Calculations with LDA in Quantum ESPRESSO are run on 16 crystals that contain manganese, one after the other, until one has a mean nearest-neighbour distance of 1.60 Å within 0.05 Å.

For each candidate, the mean atomic mass is known in advance. The values are:

```
candidate    structure  mean atomic mass (u)
MnCdTe2          P-3m1                105.64
MnFeNi6         P4/mmm                 57.87
ScMn2         P6_3/mmc                 51.61
MnNiAg2         P4/mmm                 82.34
MnGa            P4/mmm                 62.33
MnS          rock salt                 43.50
Mn2P2O7           C2/m                 25.80
MnCoP             Pnma                 48.28
MnFePt            P3m1                101.95
MnAuC2O6           R-3                 37.19
Mn2P2O7         P2_1/c                 25.80
MnFeGe2         P6/mmm                 64.01
MnCoNi2           Pmmm                 57.81
MnW3              R-3m                151.61
Zr12MnCoTe4      P-62m                 95.50
Mn2CrAlN        P4/mmm                 40.57
```

In earlier results for crystals that contain manganese, mean atomic mass and mean nearest-neighbour distance mostly rise together. We pick candidates with this in mind.

A first calculation on MnCdTe2 gives 2.83 Å.

Too high. Next is Mn2P2O7 (C2/m), whose mean atomic mass is lower at 25.80 u. The result is 1.63 Å.

This crystal matches the target. No further candidates are needed.